Which of 11 crystals of space group I4/mmm has a density of 7.408 g/cm³, within 0.200 g/cm³? We calculate the density for one candidate at a time with RPBE in VASP. Each candidate's mean atomic mass is already known. It is listed below.

| candidate | mean atomic mass (u) |
|---|---|
| Zr2Ti3N5 | 40 |
| TiAl2 | 34 |
| Ir2RuSi6 | 73 |
| Sr2ZrO4 | 47 |
| LaFe2P2 | 63 |
| TaSi2 | 79 |
| Nb5W3C8 | 70 |
| Sc2SeO2 | 40 |
| Ni2RuSi6 | 43 |
| Al2Mo | 50 |
| Sc2SO2 | 31 |

In earlier results for crystals of space group I4/mmm, the mean atomic mass and the density mostly rise together. A higher mean atomic mass points to a higher density. This guides the search.

First candidate: Sr2ZrO4. Result: 4.828 g/cm³. Below the target, so we move to a higher mean atomic mass. Nb5W3C8 has 70 u and gives 10.333 g/cm³. The last two results give a linear estimate: a mean atomic mass of about 58 u. Of the candidates left, LaFe2P2 is closest, at 63 u. It gives 6.387 g/cm³. After three runs, the search stopped without a hit. The expected range for the mean atomic mass is 63 u to 70 u. This follows from the results and the rule used to pick candidates. No untried candidate is inside this range. The best result was 6.387 g/cm³, for LaFe2P2.